At which pressure does the density of Cd2SeS (P4/mmm) come to 6.81 g/cm³, within 0.03 g/cm³? This is determined with LDA in VASP. Calculations are available for 0, 2, 4, 6 and 8 GPa only.

At 6 GPa, the first run yields 7.24 g/cm³. The result is too high, and pressure raises the density. The next setting is therefore 2 GPa, for which 6.96 g/cm³ is obtained.

Linear estimation from the last two results gives about -0.1 GPa. At 0 GPa, the nearest setting available, 6.81 g/cm³ is obtained. This result lies within the tolerance, so no further runs are made.